I sought the pressure at which the lattice parameter c of Si4GeC3 (Pmm2) reaches 12.6210 Å within 0.0300 Å, using rev-vdW-DF2 calculations in VASP 6.6.1. Calculations can be carried out only at the following settings: 0, 2, 4, 6 and 8 GPa.

I began at 0 GPa and obtained 12.8374 Å. Given that pressure usually shortens the lattice parameters, and that the value so far was too high, the appropriate next setting was 4 GPa. At this setting I found 12.4931 Å.

The last two runs, joined by a straight line, point to about 2.5 GPa. At 2 GPa, the closest available setting, I obtained 12.6303 Å. This is close enough to 12.6210 Å to fall within the tolerance, so no further runs were needed.